Question: which of the 8 crystals of the NiAs type reaches a minimum direct gap of 1.745 eV, within 0.100 eV? It is answered by calculating one candidate at a time with PBEsol in the unnamed code. Earlier calculations give the following values of volume per atom for the candidates.

| candidate | volume per atom (Å³) |
|---|---|
| InI | 39.46 |
| AlN | 8.46 |
| MgTe | 25.77 |
| CdS | 19.99 |
| CaTe | 31.52 |
| MgSe | 20.31 |
| ZnS | 16.01 |
| MgS | 17.49 |

To choose the next candidate, use the trend seen earlier for crystals of the NiAs type: those with a larger volume per atom mostly have a smaller minimum direct gap.

First comes CdS. Its minimum direct gap is 0.654 eV. Below the target: a smaller volume per atom is needed, and ZnS, at 16.01 Å³, gives 1.766 eV. Match found. The search is complete after two runs.